Runs with PBE in GPAW are used to find the biaxial strain in the (0001) plane at which TiAl (WC type) has a density of states near the Fermi level of 1.360 states/eV per atom, to within 0.006 states/eV per atom. Calculations are available only at the following settings: -1, 0, +1 and +2 %.

A first calculation at 0 % gives 1.285 states/eV per atom.

The value is too low. As a single run gives no direction, a second is made at -1 %, giving 1.234 states/eV per atom.

Reversing direction, the next run is made at +2 %, and gives 1.361 states/eV per atom.

As this falls within the tolerance, the search is complete.